The question is at which biaxial strain in the (001) plane the Fermi velocity of TaNbRu2 (P4/mmm) reaches 3.84 ×10⁵ m/s, within 0.03 ×10⁵ m/s. Calculations with PBEsol in Elk answer it. The permitted settings are 0, +0.75, +1.5 and +2.25 %. Runs at other settings are not possible.

The first run, at 0 %, gives 3.98 ×10⁵ m/s. The opening run used the extreme setting at one end. Its value lay above the target. The remaining candidates all lie on one side of it. Of these, +1.5 % comes next. It yields 3.65 ×10⁵ m/s.

A straight line through the last two runs reaches the target at about +0.64 %. The nearest available setting is +0.75 %. It gives 3.83 ×10⁵ m/s. The tolerance is met. The search is complete after three runs.